## Finding the strain along [1-100] under uniaxial stress that gives Nb2Co3Ag (R-3m) a chosen mean nearest-neighbour distance

Using MACE-MPA-0 in MACE 0.3.16, we look for the strain along [1-100] under uniaxial stress that brings the mean nearest-neighbour distance of Nb2Co3Ag (R-3m) to 2.564 Å, within 0.001 Å. The set of possible runs is fixed: -1.5, -1, -0.5 and 0 %.

The first run, at -1 %, gives 2.549 Å. The value so far is too low. Since stretching a crystal usually moves its atoms apart, the next run moves to -0.5 %, which gives 2.557 Å.

On a straight line through the two most recent points, the target would be met at about -0.06 %. The closest available setting, 0 %, gives 2.565 Å. That is within the tolerance, and the search is complete.